# Setting the maximum atomic spin moment of TiVO4 (I-4m2) through the choice of pressure

At which pressure does the maximum atomic spin moment of TiVO4 (I-4m2) reach 0.778 μB, within 0.008 μB? LDA calculations in VASP answer this. All crystal structures had been relaxed with PBEsol before these calculations. No setting other than 0, 4, 8, 12 and 16 GPa can be run.

Starting point: 8 GPa, giving 0.718 μB.
The value falls short of the target. To find the direction, a second run is made at 16 GPa. It gives 0.632 μB.
The linear estimate from the last two runs is about 2.4 GPa, so the next run is at 4 GPa, the closest available setting: 0.754 μB.
A straight line through the last two results points to roughly 1.6 GPa. We take 0 GPa, the nearest setting available, and get 0.782 μB.
The result is close enough to 0.778 μB, and the search ends here.